Calculations with PBE in Quantum ESPRESSO 7.5, one candidate at a time, should find which of 14 crystals of space group I-4 that contain phosphorus has a density of 4.3 g/cm³ within 0.1 g/cm³. We start from the mean atomic mass of each candidate, which the table gives:

| candidate | mean atomic mass (u) |
|---|---|
| InPS4 | 45.7 |
| Al4As3PO16 | 25.8 |
| LiCdPO4 | 30.6 |
| LiMnPO4 | 22.4 |
| Ga5As4P | 67.9 |
| Al4AsP3O16 | 22.2 |
| BeCdSi2P4 | 37.7 |
| GaPO4 | 27.4 |
| ZnCdGe2P4 | 55.9 |
| AlPO4 | 20.3 |
| Pd16SbPI2 | 105.5 |
| BPO4 | 17.6 |
| GaPSe4 | 69.4 |
| VPO4 | 24.3 |

Earlier results for crystals of space group I-4 that contain phosphorus show that those with a higher mean atomic mass mostly have a higher density, and this guides the choice of the next candidate.

1. Starting with BeCdSi2P4, we find a density of 3.3 g/cm³.
2. The value falls short, so the search moves to a higher mean atomic mass. InPS4, at 45.7 u, returns 2.9 g/cm³.
3. The value for InPS4 moves the wrong way. Clearly the mean atomic mass is not all that counts. A higher mean atomic mass should raise the value, so we try Ga5As4P (67.9 u) and find 4.9 g/cm³.
4. A linear estimate from the last two results points to a mean atomic mass near 61.2 u. The closest remaining candidate is ZnCdGe2P4 (55.9 u), which yields 4.3 g/cm³.

So the search ends here, with the crystal it looks for.